# Ionisation energy as a selection criterion for films with (100) faces

The task is to find, among 8 films with (100) faces, one with an ionisation energy of 7.6 eV to within 0.1 eV. Candidates are calculated one by one with r2SCAN+D4 in VASP. Structural relaxation had been carried out earlier with PBE. The band gap of each candidate is known from earlier calculations and is listed below.

```
candidate        crystal structure                    film  band gap (eV)
Li2SO4(100)                 P2_1/c                   8.1 Å            6.6
Cd2HgTe3(100)                I-4m2                   9.4 Å            1.3
Al5As2P3(100)                    –  8 Å, As at the surface            1.7
MgO(100)                  P4_2/mnm                  11.1 Å            3.6
Al5SbAsP3(100)                   –  8 Å, Sb at the surface            1.5
Zn4HgTeSe4(100)               Imm2                   8.4 Å            1.5
CaMgH4(100)                 P2_1/m                  11.5 Å            3.1
LaCuSO(100)                 P4/nmm                   8.0 Å            1.9
```

The choice is guided by earlier results for films with (100) faces, in which a larger band gap is mostly accompanied by a higher ionisation energy.

The first candidate is LaCuSO(100), with an ionisation energy of 4.1 eV. The result falls short of the target. The next candidate is therefore Li2SO4(100), whose band gap is larger at 6.6 eV, and it yields 7.6 eV. As the value meets the target of 7.6 eV within the tolerance, the search ends with this crystal.